Calculations with PBEsol in Quantum ESPRESSO are run on one candidate at a time to find which of 15 crystals that contain cobalt has a density of 9.68 g/cm³, within 0.50 g/cm³.

Before any calculation of the target property, the mean atomic mass of every candidate was already available, as listed below.

```
candidate    structure  mean atomic mass (u)
CoPdSi2         P4/mmm                    55
CoNiPt            P3m1                   104
Li2TaCo3O8        R-3m                    36
HfCoNiSi2         Cccm                    70
CoNiS3             R-3                    43
Nb2InCoS2           Pm                    71
CoIr           WC type                   126
CoCu3             Pmm2                    62
Ti2MnCo         P4/mmm                    52
Co2Rh             Immm                    74
CoCu         CsCl type                    61
CoCu2SiS4        I-42m                    43
CoAu3       Cu3Au type                   162
HfCoNiSi2         F222                    70
HfCo2Si2        I4/mmm                    71
```

Among crystals that contain cobalt, earlier results indicate that a higher mean atomic mass mostly goes with a higher density, so the search was steered by the mean atomic mass of each candidate.

The search starts with CoAu3, whose density comes out at 17.35 g/cm³. To bring the value down, the search turns to CoNiPt, which has a lower mean atomic mass of 104 u. Its result is 14.10 g/cm³. The result is too high. A crystal with a lower mean atomic mass is chosen next, namely CoCu3, with 62 u, and the calculation gives 9.35 g/cm³. This crystal is the one that was looked for, and the search stopped here.